Search over strain along [001] under uniaxial stress for a target density of ReWO6 (P4/mmm)

A search was made for the strain along [001] under uniaxial stress that brought the density of ReWO6 (P4/mmm) to 7.045 g/cm³, within 0.010 g/cm³, using calculations with AM05 in SIESTA. Only the settings 0, +1, +2 and +3 % were accessible to the calculations.

A first calculation was carried out at 0 % and gave 7.143 g/cm³.

The current value was too high, and because stretching a crystal usually lowers its density, the search turned to the side this implied. At +2 % the result was 7.021 g/cm³.

The target lay between the results at 0 % and +2 %, so the next run was made at +1 %, between the two. It gave 7.082 g/cm³.

The target of 7.045 g/cm³ lay between the results for the neighbouring settings +1 % and +2 %, but neither came within the tolerance. The closer of the two was +2 %, with 7.021 g/cm³. A straight-line interpolation between the two results placed the target at about +1.6 %.